**Finding the biaxial strain in the (001) plane at which Si5GeC4 (Imm2) reaches a given density**

The task is to determine at which biaxial strain in the (001) plane the density of Si5GeC4 (Imm2) comes to 3.667 g/cm³ within 0.007 g/cm³. Each run is a PBEsol calculation in GPAW. The setting cannot be varied freely here, because results can be obtained at -2.25, -1.5, -0.75 and 0 % and at no other values.

Starting at −1.5 %, we find 3.723 g/cm³. At this stage the value is too high. It is known that stretching a crystal usually lowers its density, and so the setting −0.75 % should bring the value closer to the target. The run gives 3.688 g/cm³. The straight line through the two latest runs meets the target at about −0.30 %. Taking the nearest available setting, 0 %, we find 3.653 g/cm³. The target of 3.667 g/cm³ falls between the results for −0.75 % and 0 %, two neighbouring settings, and neither of these results lies within the tolerance. The nearer is 0 %, at 3.653 g/cm³. If the result changed linearly between the two settings, the target would be reached at about −0.30 %.

The table below lists all the runs described above, in the order in which they were made.

| strain (%) | density (g/cm³) |
|---|---|
| −1.5 | 3.723 |
| −0.75 | 3.688 |
| 0 | 3.653 |